# Searching crystals of space group P-43m for a target minimum direct gap

Among 16 crystals of space group P-43m, the one with a minimum direct gap of 0.86 eV, within 0.20 eV, is sought. The minimum direct gap is calculated for one candidate at a time, with G0W0@PBE in VASP 6.6.1. For the structures, an earlier relaxation with PBE was used. For each candidate, the mean atomic mass is known in advance. The values are as follows.

<table>
<tr><th>candidate</th><th>mean atomic mass (u)</th></tr>
<tr><td>Si3C5</td><td>18.04</td></tr>
<tr><td>Mg4TiN4</td><td>22.35</td></tr>
<tr><td>Li3SbO4</td><td>25.82</td></tr>
<tr><td>Li3SbS4</td><td>33.85</td></tr>
<tr><td>Al3GaSb4</td><td>79.71</td></tr>
<tr><td>Al4Sb3As</td><td>68.52</td></tr>
<tr><td>In4AsP3</td><td>78.39</td></tr>
<tr><td>Ga4AsP3</td><td>55.84</td></tr>
<tr><td>Si5Ge3</td><td>44.79</td></tr>
<tr><td>Al3BAs4</td><td>48.93</td></tr>
<tr><td>AlB3P4</td><td>22.91</td></tr>
<tr><td>GaAl3As4</td><td>56.29</td></tr>
<tr><td>Al4AsP3</td><td>34.47</td></tr>
<tr><td>Ga3BAs4</td><td>64.96</td></tr>
<tr><td>SrLi3GaTe4</td><td>76.51</td></tr>
<tr><td>Sn3As4</td><td>93.69</td></tr>
</table>

Earlier results are available for crystals of space group P-43m. They show that those with a higher mean atomic mass mostly have a smaller minimum direct gap, and the candidates are chosen accordingly. A first calculation is made for Al4Sb3As. It gives 1.46 eV. Too high a value is found. Next comes SrLi3GaTe4, whose mean atomic mass is higher, at 76.51 u. The result is 1.83 eV. The rule of thumb fails for SrLi3GaTe4. Its result lies further from the target. The mean atomic mass alone is not enough. The search proceeds. Since the value is too high, the next candidate should have a higher mean atomic mass. For Sn3As4 (93.69 u), the result is 0.83 eV. With this crystal, the search is complete after three runs.